Which biaxial strain in the (0001) plane gives BaTiO3 (R3m) a density of 5.380 g/cm³, within 0.020 g/cm³, is the question here, and calculations with revPBE in Quantum ESPRESSO settle it. Only the settings -2, -1, 0, +1 and +2 % enter the calculations, so the answer must come from among them.

We begin at 0 % and obtain 5.572 g/cm³. The search now has a value that is too high. Because stretching a crystal usually lowers its density, it turns to +1 %, and this run produces 5.472 g/cm³. The two most recent runs define a straight line that meets the target at about +1.9 %. The run at +2 %, the nearest available setting, gives 5.372 g/cm³. This meets the target of 5.380 g/cm³ within the tolerance, so no further runs are needed.